# Reaching a chosen lattice parameter a in InAs (zinc blende) by adjusting share of As replaced by P

The question here concerns InAs (zinc blende): what share of As replaced by P brings its lattice parameter a to 6.01 Å, give or take 0.01 Å? Calculations with PBE, carried out in the unnamed plane-wave code, provide the answer. In answering it, we can draw only on calculations at 0, 25, 50, 75 and 100 %, the settings at which runs are possible.

The search opens with a run at 25 %, and the result is 6.13 Å. The value so far lies above the target. Since one run cannot show the direction to go, we try 75 % next and obtain 6.01 Å. The result is close enough to the target value of 6.01 Å to fall within the tolerance, and the search is complete after two runs.